### Screening crystals that contain germanium for a target band gap

This search covers 11 crystals that contain germanium and targets a band gap of 0.707 eV within 0.060 eV. The band gap is calculated for each candidate in turn, with SCAN in VASP. Earlier calculations give the formation energy of each candidate, listed below.

```
candidate              formation energy (eV/atom)
ZrPtGe (half-Heusler)                     −1.3223
Ge9Pb (R3m)                                0.0813
SiGe9 (Imm2)                               0.0071
SiGe (I-4m2)                               0.4163
HfGe2SnO8 (Cmmm)                          −2.3154
SiGe (P-3m1)                               0.0332
GeSnSeS (R3m)                             −0.2816
Sc4Au4Ge3Sn (P-43m)                       −0.9902
Si2GeC (I2_12_12_1)                        0.2398
TiNiGe (half-Heusler)                     −0.8229
GeSn2Te2Se (P-3m1)                        −0.2004
```

Earlier results for crystals that contain germanium show that those with a higher formation energy mostly have a smaller band gap, which guides our choice among them. ZrPtGe comes first, and its band gap is 1.513 eV. To bring the value down, the search moves to a higher formation energy and takes GeSnSeS (−0.2816 eV/atom), which gives 0.409 eV. Drawing a straight line through the latest two results gives a formation energy of about −0.5625 eV/atom. We calculate TiNiGe (−0.8229 eV/atom) and obtain 0.739 eV. The search ends here, since this crystal is the one that matches 0.707 eV.